Task: which of 11 crystals that contain aluminium has an effective hole mass of 0.30 mₑ, within 0.03 mₑ? We calculate the effective hole mass with PBE in VASP, one candidate at a time.

We already know the band gap of every candidate from earlier calculations:

| candidate | structure | band gap (eV) |
|---|---|---|
| LiAlTe2 | R3m | 0.30 |
| Al3Ga2BN6 | P31m | 3.23 |
| Al5GaAs3P3 | P31m | 1.34 |
| LuZnAlC2 | P-4m2 | 0.62 |
| ScAl2InN4 | R3m | 1.55 |
| Al2GaN3 | Pm | 2.99 |
| ZnAl4CdO8 | F-43m | 3.11 |
| Al7Sb4P3 | Imm2 | 0.73 |
| Al3GaAs3N | Cm | 0.56 |
| Al2TeO6 | P4_2/mnm | 1.85 |
| Al3Ga2InSb6 | C2 | 0.36 |

This rule holds for crystals that contain aluminium in earlier results: if the band gap is larger, the effective hole mass is mostly larger too. It guides the search.

We start with ZnAl4CdO8. Its effective hole mass comes out as 0.88 mₑ. The value is above the target. So the next crystal should have a smaller band gap. Al5GaAs3P3 has 1.34 eV, and it gives 0.31 mₑ. The search ends here, after two runs. This is the crystal we looked for.